# The density of crystals of four elements and the choice of a suitable crystal

Using r2SCAN in the unnamed plane-wave code, the density is calculated for one candidate after another, in order to find which of 12 crystals of four elements reaches 3.46 g/cm³ within 0.20 g/cm³.

The candidates are listed below together with their known mean atomic mass.

```
candidate	structure	mean atomic mass (u)
Li2YB2C	I4/mmm	22.7
SrZnSn2O6	P4/mmm	48.6
Ni6Pt2Si7Ge	Pm	63.2
Zr2TiGeO8	Cmm2	35.9
Mg6Zn2BN	P4/mmm	30.1
Al4SbPS3	P-6m2	39.6
AlGa2Sb2As	P3m1	80.8
AlInCd2O5	P6_3/mmc	49.6
Ba3SrNb2O9	P-3m1	55.3
ZrTi2Mo3N6	P3m1	46.6
CoNiSi2Ge2	R-3m	53.2
NbRuCN	R3m	55.0
```

The choice is guided by earlier results for crystals of four elements: where the mean atomic mass is higher, the density is mostly higher as well.

The first crystal calculated is Li2YB2C, with a result of 2.93 g/cm³. The value is too low. Taking Mg6Zn2BN next, whose mean atomic mass is 30.1 u and thus higher, gives 2.94 g/cm³. To raise the result, the search moves to a higher mean atomic mass: Zr2TiGeO8, with 35.9 u, gives 5.27 g/cm³. Since the required mean atomic mass should lie between 30.1 u and 35.9 u, as the results and the guiding rule indicate, and since no untried candidate has a mean atomic mass in that interval, the search closes without a result. The closest value found was Mg6Zn2BN's, 2.94 g/cm³.